Search over shear strain between [11-20] and [0001] for BN (wurtzite). Target basal-plane lattice thermal conductivity at 300 K: 726.9 W/(m K) within 0.5 W/(m K). Each run is a PBEsol calculation in VASP. Calculations can be done for 0, +0.75, +1.5 and +2.25 % and for no other settings.

Starting point: 0 %. Result: 738.5 W/(m K). Run one was at an extreme setting. The value was above the target. Only one direction is left to search. +1.5 % was tried next. Result: 725.6 W/(m K).

Bracketed by 0 % and +1.5 %. Next setting: +0.75 %, in between. Value: 726.9 W/(m K). This is within the tolerance. The search ends here.